Calculations with PBEsol in VASP are used to determine the strain along [001] under uniaxial stress at which the volume per atom of MgIn2As (Cm) equals 23.612 Å³, within 0.020 Å³. The settings at which a calculation may be performed are restricted to -3, -2, -1 and 0 %.

First, the calculation is carried out at -1 %. The result is 23.817 Å³. The next setting is fixed by the observation that stretching a crystal usually gives it more volume. As the present value is too high, the run is made at -3 %. It gives 23.611 Å³. The target of 23.612 Å³ is thus met within the tolerance, and the search is complete after two runs.